## Searching crystals of three elements for a wanted mean nearest-neighbour distance

Here it is shown how one of 9 crystals of three elements can be found with a mean nearest-neighbour distance within 0.03 Å of 2.91 Å. Each calculation is made with PBE+D3(BJ) in GPAW and covers a single candidate.

The table below gives the known mean atomic mass of all candidates.

```
candidate        mean atomic mass (u)
Nb2CS2 (P-3m1)                     52
Al2PN (Amm2)                       25
W2Se3S (P2_1/m)                   106
VBiTe4 (P-6m2)                    128
In4Se3S (P-3m1)                    91
Bi7AsS4 (P3m1)                    139
TiSeS (P3m1)                       53
SnPb3O4 (Pm)                      101
ReMoSe4 (Cm)                      100
```

For crystals of three elements, the mean atomic mass and the mean nearest-neighbour distance have mostly risen together in earlier results: a higher mean atomic mass went with a larger mean nearest-neighbour distance. The next candidate is chosen on this basis. The first candidate is In4Se3S, for which a mean nearest-neighbour distance of 2.62 Å is obtained. The value is too low. The next candidate is therefore VBiTe4, whose mean atomic mass of 128 u is higher, and 2.92 Å is found for it. The crystal that was sought has thus been found.